**Tuning the density of LaAlO3 (cubic perovskite) by biaxial strain in the (001) plane**

Task: find the biaxial strain in the (001) plane at which the density of LaAlO3 (cubic perovskite) reaches 6.81 g/cm³, within 0.02 g/cm³. Calculations with PBEsol in ABINIT 10.8.3 answer this. At -2, -1, 0, +1 and +2 % a run is possible, and at no other setting.

The first run, at +2 %, gives 6.47 g/cm³. Current value: too low. It is known that stretching a crystal usually lowers its density. Accordingly, +1 % comes next and gives 6.56 g/cm³. The last two results, joined by a straight line, point to about -1.8 %. At -2 %, the closest setting, the value is 6.81 g/cm³. Here the search ends, since the result is within the tolerance.